Finding the biaxial strain in the (001) plane that gives GaIn2As2P (Cm) the wanted density

This memo tracks a search on GaIn2As2P (Cm). The biaxial strain in the (001) plane is varied until the density is 4.937 g/cm³ within 0.010 g/cm³. All runs use SevenNet-l3i5 in SevenNet. The calculations cover -2, -1, 0, +1 and +2 %. No other settings are available.

Run 1 at 0 % gives 5.005 g/cm³. The last result was too high. The next step follows because stretching a crystal usually lowers its density. It is +2 %, which gives 4.884 g/cm³. By a straight line through the last two results, the target lies at about +1.1 %. Closest setting: +1 %. It gives 4.944 g/cm³. That meets the target of 4.937 g/cm³ within the tolerance. No further runs are needed.

The runs above are summarized in the table below, oldest first.

```
strain (%)  density (g/cm³)
0                     5.005
2                     4.884
1                     4.944
```